For InS (single layer), the ionisation energy depends on the biaxial strain in its plane. Using PBEsol in VASP 6.6.1, we search for the biaxial strain in its plane that gives 6.377 eV, within 0.010 eV. Consider only -1.5, -0.75, 0, +0.75 and +1.5 %, since runs at any other setting are not possible here.

The run at 0 % returns 6.398 eV.

The value is above the target, and a single point gives no direction. We therefore try +0.75 %, which gives 6.348 eV.

The settings 0 % and +0.75 % are neighbours, and the target 6.377 eV lies between their results, but neither result is within the tolerance. The closer of the two is 0 %, with 6.398 eV. Linear interpolation between the two results reaches the target at about +0.31 %.